Looking for the pressure that puts the volume per atom of YScAlN3 (Imm2) at 11.013 Å³ to within 0.030 Å³, using MACE-MPA-0+D3(BJ) calculations in MACE 0.3.16. The available settings are limited to 0, 4, 8 and 12 GPa, and the answer must be sought among these.

First run at 0 GPa: 11.419 Å³. The value so far is too high. Since pressure lowers the volume per atom, the next run uses 4 GPa, which gives 11.197 Å³. Drawing a straight line through the last two points puts the target near 7.3 GPa. So next is 8 GPa: 11.000 Å³. 8 GPa does it, with 11.000 Å³. That is three runs in total.